At which biaxial strain in the (001) plane does the volume per atom of Pt5Se4 (P2_1/c) reach 17.9 Å³, within 0.1 Å³? This section answers the question with r2SCAN calculations in VASP 6.6.1. The runs can only be made at the following settings: -4.5, -3, -1.5 and 0 %.

As a starting point, we take 0 %. The result is 18.8 Å³. At this point the value is too high. It is known that stretching a crystal usually gives it more volume, so the search moves to -1.5 %. The result there is 18.5 Å³.

A linear estimate from the last two runs puts the target near -4.5 %. The nearest setting we can use is -4.5 %. It gives 17.9 Å³. This meets the tolerance, and the search finishes.